The ionisation energy of B2PN (P3m1) as a function of thickness of a film with (11-20) faces

At which thickness of a film with (11-20) faces does the ionisation energy of B2PN (P3m1) come to 4.928 eV, within 0.030 eV? We answer this with PBE calculations in Quantum ESPRESSO 7.5. Runs are available at 4.3, 5.8, 7.2 and 8.7 Å and at no other setting.

A first calculation at 4.3 Å gives 5.427 eV. The opening run at the edge of the range returns a value above the target. That leaves settings on one side only, and 7.2 Å comes next, with a result of 4.936 eV. This falls inside the tolerance, and no further run is needed.